Which of the films with (10-10) faces that contain germanium reaches the wanted maximum atomic spin moment

This search goes through 8 films with (10-10) faces that contain germanium until one reaches a maximum atomic spin moment of 2.9 μB within 0.1 μB. Calculations use PBEsol in Quantum ESPRESSO 7.5, one candidate at a time. Previous calculations provide the density of states near the Fermi level of every candidate, as listed below.

```
candidate            crystal structure                     film  DOS within 0.2 eV of the Fermi level (states/eV per atom)
Fe5Ge3Sn2(10-10)                     –   7 Å, Sn at the surface                                                       0.86
FeGe(10-10)                     P6/mmm                   11.3 Å                                                       0.88
Fe5Ge3Pb2(10-10)                     –   7 Å, Pb at the surface                                                       0.83
MnPdGe(10-10)                    P-62m                    4.1 Å                                                       0.59
Fe2Co3Ge(10-10)                  P-3m1                    6.9 Å                                                       0.70
Mn5Ni2Pd3Ge5(10-10)                  –  10 Å, Ni at the surface                                                       0.52
Hf2Mn5Pd3Ge5(10-10)                  –  10 Å, Hf at the surface                                                       0.70
Mn5Pd3Pt2Ge5(10-10)                  –  10 Å, Pt at the surface                                                       0.49
```

The choice of candidate follows a trend seen in earlier results for films with (10-10) faces that contain germanium: a higher density of states near the Fermi level mostly comes with a smaller maximum atomic spin moment.

1. The search begins with MnPdGe(10-10), whose maximum atomic spin moment is 3.7 μB.
2. Too high. The next candidate, Fe2Co3Ge(10-10), has a higher density of states near the Fermi level of 0.70 states/eV per atom and gives 2.9 μB.

This crystal meets the target of 2.9 μB within tolerance, so the search stops.